## Searching crystals that contain gallium for a target maximum zone-centre phonon frequency without LO shift

Goal of this workflow: among 11 crystals that contain gallium, find one whose maximum zone-centre phonon frequency without LO shift is within 20.0 cm⁻¹ of 247.1 cm⁻¹. The candidates are calculated one at a time in SevenNet at the SevenNet-l3i5 level.

The following table gives the mean atomic mass of each candidate, known before the search starts.

```json
[
  {"candidate": "Ga4SbAs3 (Amm2)", "mean atomic mass (u)": 78},
  {"candidate": "ScGa3O6 (R3)", "mean atomic mass (u)": 35},
  {"candidate": "YAlGa2O6 (R3)", "mean atomic mass (u)": 35},
  {"candidate": "YGa3Pt (I-4m2)", "mean atomic mass (u)": 99},
  {"candidate": "Zn3Ga2Pt3 (Pmm2)", "mean atomic mass (u)": 115},
  {"candidate": "BaCaGaRuO6 (F-43m)", "mean atomic mass (u)": 44},
  {"candidate": "Al2GaIn2P5 (R3m)", "mean atomic mass (u)": 51},
  {"candidate": "Al2GaSb3 (I-4m2)", "mean atomic mass (u)": 81},
  {"candidate": "Al5GaWO12 (P1)", "mean atomic mass (u)": 31},
  {"candidate": "YAlGa2N4 (P-42m)", "mean atomic mass (u)": 39},
  {"candidate": "GaAlSb2 (Pmc2_1)", "mean atomic mass (u)": 85}
]
```

Among crystals that contain gallium, a higher mean atomic mass has mostly gone with a lower maximum zone-centre phonon frequency without LO shift in earlier results, and the search uses this to choose candidates. Our first calculation is for Al5GaWO12, with a result of 846.9 cm⁻¹. Above target. Going to a higher mean atomic mass, we calculate YGa3Pt (99 u) and get 263.3 cm⁻¹. This is the crystal we were looking for, and the search ends here.